The question is which of 12 crystals that contain tantalum has a longitudinal speed of sound of 4.8 km/s, within 0.1 km/s. The longitudinal speed of sound is calculated with PET-OMat-S in UPET 0.3.1, one candidate at a time.

Below is the volume per atom of each candidate, taken from earlier calculations.

```
candidate	volume per atom (Å³)
Ta6Si2Ge (P-62m)	16.7
TaMoN2 (P3m1)	12.6
Ta3Nb5P8 (P3m1)	16.1
Ta2PdO6 (P4_2/mnm)	12.4
TaV2SiC2 (P3m1)	11.4
Hf2TaNbC2N2 (R3m)	11.6
Ta5Nb3N8 (Amm2)	10.8
Ta3CrCN3 (Pm)	10.4
Ta2MoSi6 (Immm)	14.4
TaFePb2O6 (C2/m)	13.0
Ta3W (P4/mmm)	17.6
Ta5MoC3N3 (Imm2)	11.7
```

The choice of candidates rests on earlier results for crystals that contain tantalum: those with a larger volume per atom mostly have a lower longitudinal speed of sound.

For Ta2MoSi6, the first candidate, the result is 6.7 km/s.

That is too high, so the next candidate has a larger volume per atom: Ta3W, at 17.6 Å³. It gives 3.9 km/s.

The linear estimate from the last two results is a volume per atom of about 16.6 Å³. The closest remaining candidate is Ta6Si2Ge, at 16.7 Å³, giving 4.8 km/s.

This is the crystal in question. The search is finished after three runs.